This search covers 9 crystals of three elements. The target is a transverse speed of sound of 1.843 km/s, within 0.100 km/s. PET-OMat-S calculations in UPET are run for one candidate at a time. The known mean atomic mass of each candidate is given in the following table.

| candidate | mean atomic mass (u) |
|---|---|
| CdPb2Se3 (Immm) | 127 |
| Al3PN2 (I-4m2) | 23 |
| CoCu4O5 (P3m1) | 39 |
| AlMoC2 (P-6m2) | 37 |
| Mg3Ag2Se4 (P-43m) | 67 |
| Fe2TeSe (R-3m) | 80 |
| GdHf2Ge2 (I4/mmm) | 132 |
| InAuSb2 (R3m) | 139 |
| Si4GeC5 (R3m) | 25 |

Earlier results for crystals of three elements show that those with a higher mean atomic mass mostly have a lower transverse speed of sound. This trend guides the choice of candidates.

The search begins with InAuSb2, which gives a transverse speed of sound of 0.980 km/s. The value is below the target. The next candidate needs a lower mean atomic mass. GdHf2Ge2 has 132 u and gives 1.877 km/s. This crystal meets the requirement. The search ends after two runs.